Search over pressure for a chosen density of Ba2TaBiO6 (P4/mmm)

The task is to find the pressure at which Ba2TaBiO6 (P4/mmm) has a density of 7.99 g/cm³, to within 0.05 g/cm³. I use CHGNet 0.3.0 in the chgnet package for the runs. Runs are possible at 0, 4, 8 and 16 GPa, and at no settings outside this list.

The run at 0 GPa comes first and gives 7.69 g/cm³.

The value so far is too low. Since pressure raises the density, I moved to 4 GPa, which gave 7.96 g/cm³. That is within the tolerance, so the search stops here.